## Selecting from crystals of space group Cm for a required transverse speed of sound

This section describes a search over 11 crystals of space group Cm. The target is a transverse speed of sound of 3.28 km/s, with a tolerance of 0.07 km/s, and each transverse speed of sound is computed with PET-OMAD-S in UPET 0.3.1, one candidate at a time.

We start from results that are already available. Earlier calculations give the following values of volume per atom for the candidates.

\begin{tabular}{lr}
\hline
candidate & volume per atom (Å³) \\
\hline
GaIn5As3P3 & 25.859 \\
InAlN2 & 12.818 \\
Al2InBi2As & 30.285 \\
Al5GaInAs6P & 23.154 \\
Si8Ge3C & 19.719 \\
Ta2SbPS2 & 18.641 \\
ZrSiGe4Sn2 & 24.588 \\
Cd2SeS & 26.398 \\
YGa4InN6 & 12.984 \\
AlGa3Te2S4 & 25.075 \\
Na2MgSnSe3S & 28.630 \\
\hline
\end{tabular}

In crystals of space group Cm, as earlier results show, the transverse speed of sound mostly decreases as the volume per atom becomes larger. This served as our guide in the search.

1. First we calculate AlGa3Te2S4 and obtain 2.17 km/s.
2. To bring the value up, we take Ta2SbPS2, which has a smaller volume per atom (18.641 Å³). This gives 2.48 km/s.
3. Too low, so we move to a smaller volume per atom. The candidate InAlN2 has 12.818 Å³ and gives 3.68 km/s.
4. A linear estimate from the last two results gives a volume per atom of about 14.759 Å³. The closest remaining candidate is YGa4InN6, at 12.984 Å³. It gives 3.24 km/s.

Since this crystal meets the target, we stop here.